## Setting the distance to the site's neighbours of MoSeS (R3m) by share of Se replaced by Sb

Target: a distance to the site's neighbours of 2.7383 Å, within 0.0005 Å, for MoSeS (R3m). Setting varied: share of Se replaced by Sb. Method: PBE+D3(BJ) in VASP 6.6.1. The accessible settings are limited to 0, 8.33, 14.29 and 25 %.

Starting at 0 %, the value is 2.5244 Å.

Since the first run sat at the edge of the available settings and fell short of the target, the search can move in one direction only. 14.29 % comes next and yields 2.7397 Å.

Since the target falls between the values at 0 % and 14.29 %, the run at 8.33 %, between them, comes next and gives 2.7385 Å.

This matches the target within the tolerance. The search ends here, after three runs.

An interpolation between runs puts the setting for exactly 2.7383 Å near 8.32 %.

The runs, in the order performed, are as follows.

\begin{tabular}{lr}
\hline
share replaced (\%) & mean distance to neighbours (Å) \\
\hline
0 & 2.5244 \\
14.29 & 2.7397 \\
8.33 & 2.7385 \\
\hline
\end{tabular}